## Finding the share of W replaced by V that gives ReW6 (C2/m) a chosen lattice parameter b

At what share of W replaced by V does the lattice parameter b of ReW6 (C2/m) come to 4.441 Å, within 0.002 Å? Calculations with r2SCAN+rVV10 in the unnamed code answer this. The available settings are limited to 0, 4.17, 8.33 and 16.67 %.

Starting at 16.67 %, the result is 4.414 Å. The value from the first run, made at one end of the range of settings, is too low. The remaining candidates all lie on one side of it. Taking 8.33 % next, we get 4.433 Å. A straight line through the last two runs reaches the target at about 4.8 %. The nearest setting available is 4.17 %, which gives 4.442 Å. That is within the tolerance, so the search ends here.